What pressure gives GaCuSeO (R3m) the density we are after

We set out to find which pressure gives GaCuSeO (R3m) a density of 5.88 g/cm³, within 0.02 g/cm³, by calculating with PBEsol in VASP. Any answer has to come from a short list, since runs are available at 0, 1.5, 3 and 6 GPa and nowhere in between.

We begin at 1.5 GPa, which yields 5.98 g/cm³. At this point the value is too high. It is well established that pressure raises the density, so 0 GPa is the sensible next step. It gives 5.88 g/cm³. Close enough to the target of 5.88 g/cm³, that result ends the search.